# A search among crystals that contain silicon for a wanted elastic constant C33

The task is to find, among 11 crystals that contain silicon, one whose elastic constant C33 equals 395.3 GPa within 20.0 GPa. Calculations with PET-OMat-S+D3(BJ) in UPET are done one candidate at a time.

We begin with known results. Earlier calculations provide the volume per atom of each candidate, as listed below.

```
candidate            volume per atom (Å³)
Zr2Pt2SiGe (R3m)                   18.974
ZnSiN2 (R-3m)                       8.555
SiSe2 (CdI2 type)                  21.447
Si3SnC4 (P3m1)                     11.635
Ti3Pt3SiGe2 (I-4m2)                17.051
Ti3Si3N8 (R-3m)                     9.593
Si3Ge3N8 (R3)                      10.483
Sr2CaGa3Si3H3 (R3)                 17.568
SiO2 (CdI2 type)                    9.320
SiSnC2 (P6_3mc)                    13.080
Hf3Si3N8 (R3)                      11.562
```

We draw on earlier results for crystals that contain silicon. In these, a larger volume per atom usually comes with a lower elastic constant C33. The search is guided accordingly. The starting candidate is Ti3Pt3SiGe2. The value obtained is 219.9 GPa. This is too low. The next candidate should have a smaller volume per atom. We take SiSnC2, with a volume per atom of 13.080 Å³. It gives 401.5 GPa. This is the crystal we were looking for.